# ZnCdSnO4 (Imma): finding the strain along [100] under uniaxial stress that gives a target volume per atom

The question addressed by these LDA calculations in CP2K is at which strain along [100] under uniaxial stress the volume per atom of ZnCdSnO4 (Imma) equals 12.30 Å³, within a tolerance of 0.01 Å³. Runs can be performed at -4.5, -3, -1.5 and 0 %, and at no settings in between.

The search begins at −1.5 %, with a result of 12.38 Å³. At this point the result is too high. It is known that stretching a crystal usually gives it more volume. This points the search toward −4.5 %, where the value is 12.21 Å³. According to a straight line through the previous two runs, the target lies at about −2.9 %. At −3 %, the setting closest to this, the calculation gives 12.30 Å³. That value is close enough to the target of 12.30 Å³, and no further runs are needed.